# Screening crystals of three elements for a chosen density

The target is a density of 8.64 g/cm³, within 0.30 g/cm³. The candidates are 11 crystals of three elements. Each run uses SevenNet-0 in SevenNet 0.13.0 on one candidate.

The mean atomic mass is known for all candidates. The table lists it.

| candidate | structure | mean atomic mass (u) |
|---|---|---|
| MgCN2 | R-3m | 16 |
| W4MoN5 | P-6m2 | 90 |
| RbBiO2 | C2/c | 82 |
| SrBi2Se6 | P-31m | 109 |
| LaTaO4 | P2/c | 64 |
| CoNi3Pd4 | R-3m | 83 |
| ScBi3O6 | P3m1 | 77 |
| RbTl2Bi | Heusler | 176 |
| GdGa3O6 | C2/m | 46 |
| LiZnAl | P4mm | 33 |
| Ta2NbN3 | P-62m | 83 |

Within crystals of three elements, the density is mostly higher where the mean atomic mass is higher. This rule from earlier results directs the search.

CoNi3Pd4 is calculated first. It gives 10.21 g/cm³.

Too high a value calls for a lower mean atomic mass. The next candidate is ScBi3O6, at 77 u. The result is 8.74 g/cm³.

The target of 8.64 g/cm³ is reached within the tolerance. This crystal is the answer, found after two runs.